Here the search runs over crystals, not settings: 11 films that contain sulfur, each calculated in turn with r2SCAN+D3(BJ) in VASP 6.6.1, until one has an electron affinity of 3.08 eV within 0.06 eV. All structures had first been relaxed with a separate method, PBEsol. The table below lists the band gap of every candidate, taken from earlier calculations.

| candidate | crystal structure | film | band gap (eV) |
|---|---|---|---|
| CdHgTeS(11-20) | P3m1 | 6.6 Å | 1.664 |
| SnS2(110) | I-42d | 12.2 Å | 1.895 |
| MgS(110) | rock salt | 5.5 Å | 1.308 |
| ZnS(110) | zinc blende | 15.2 Å | 2.935 |
| Mg3Te2S(11-20) | P-3m1 | 10.0 Å | 1.020 |
| Be2Cd3TeS4(100) | I-4m2 | 7.7 Å | 1.058 |
| NaBiS2(11-20) | R-3m | 8.0 Å | 2.115 |
| Mg2Si2SO5(100) | – | 12 Å, S at the surface | 3.076 |
| Zn5TeSe2S2(100) | Imm2 | 4.0 Å | 2.302 |
| GaInS2(100) | Pmn2_1 | 7.5 Å | 1.703 |
| Bi2SO2(101) | I4/mmm | 7.3 Å | 2.405 |

For films that contain sulfur, earlier results suggest that the electron affinity is mostly smaller when the band gap is larger. We let this guide the search. First comes Bi2SO2(101): 2.65 eV. That is too low, so the next crystal should have a smaller band gap: SnS2(110), with 1.895 eV. It gives 4.86 eV. Draw a straight line through the last two results: it reaches the target at a band gap of about 2.306 eV. Among those left, Zn5TeSe2S2(100) with 2.302 eV is nearest. Its result is 3.07 eV. That is close enough to the target of 3.08 eV, so this crystal is the answer.